For Ba2ZrPbO6 (P4/mmm), we look for the strain along [001] under uniaxial stress giving a volume per atom of 15.16 Å³, accepting results within 0.01 Å³. The calculations use PBEsol in the unnamed code. The permitted settings are fixed at -1, 0, +1 and +2 %, and no other values can be requested.

We start at 0 %, which gives 15.08 Å³. Because stretching a crystal usually gives it more volume and the current value is too low, the workflow selects +2 % as the next setting. It returns 15.25 Å³.

A linear estimate from the last two results puts the target at roughly +0.9 %, so the next run is at +1 %. It gives 15.17 Å³. As this falls within the tolerance, the search is complete after three runs.